At which pressure does the lattice parameter c of Zr2HfTiO8 (P-42m) reach 5.030 Å, within 0.004 Å? Calculations with PBEsol in GPAW answer this. Runs are possible only at 0, 2.5, 5, 7.5 and 10 GPa.

First run: 0 GPa. Result: 5.051 Å.

The current value is too high. Physics tells us that pressure usually shortens the lattice parameters. This points to 2.5 GPa, which gives 5.032 Å.

This meets the target 5.030 Å. No further runs are needed.